This search looked among 12 crystals of space group P2_1/m that contain oxygen for one with a band gap of 2.916 eV, within 0.200 eV. Candidates were calculated one after another using PBEsol in VASP.

Before the search, the mean nearest-neighbour distance of each candidate was already known from earlier calculations:

| candidate | mean nearest-neighbour distance (Å) |
|---|---|
| NaClO3 | 1.69 |
| LiClO3 | 1.61 |
| RbClO3 | 1.79 |
| CaTeO3 | 2.02 |
| PbTiO3 | 1.92 |
| BaHfAl2O6 | 1.87 |
| KClO3 | 1.76 |
| BaSO3 | 1.78 |
| SrSO3 | 1.75 |
| SrSn2O3 | 2.15 |
| CsClO3 | 1.82 |
| NbVO4 | 1.86 |

Among crystals of space group P2_1/m that contain oxygen, a larger mean nearest-neighbour distance mostly went with a smaller band gap in earlier results, and the search made use of this.

The first calculation, for LiClO3, gave a band gap of 5.049 eV. The value exceeded the target, so the search moved to a larger mean nearest-neighbour distance, taking BaSO3 (1.78 Å). It gave 4.284 eV. A straight line through the last two results put the target at a mean nearest-neighbour distance of about 2.08 Å. Of the crystals left, CaTeO3 came nearest (2.02 Å), and it gave 2.759 eV. This crystal satisfied the target within the tolerance, and no further candidates were checked.